Question: at which biaxial strain in the (0001) plane does the mean nearest-neighbour distance of Al3Ir (P6_3/mmc) reach 2.474 Å, within 0.002 Å? Calculations with r2SCAN in VASP answer it. Runs are available only at -4.5, -3, -1.5 and 0 %.

The first run is at 0 %. It gives 2.509 Å. The value is too high, and stretching a crystal usually moves its atoms apart. So -1.5 % comes next. It gives 2.496 Å. The last two runs, joined by a straight line, point to about -4.0 %. The closest available setting is -4.5 %, which gives 2.473 Å. This is within the tolerance. The search ends.

Runs, in the order made:

| strain (%) | mean nearest-neighbour distance (Å) |
|---|---|
| 0 | 2.509 |
| -1.5 | 2.496 |
| -4.5 | 2.473 |